I search for the strain along [1-100] under uniaxial stress that brings the volume per atom of VSnSeS3 (P3m1) to 20.35 Å³ ± 0.02 Å³, calculating with PBE+D3(BJ) in VASP. I can run calculations only at the following settings: -3.6, -2.4, -1.2 and 0 %.

The first run, at 0 %, gives 20.55 Å³. So far the result is too high. Because stretching a crystal usually gives it more volume, the next run used -1.2 %. It gives 20.45 Å³. A linear estimate from the two latest runs gives about -2.4 %. The closest setting I can use is -2.4 %. It gives 20.35 Å³. That is within the tolerance, so the search ends here.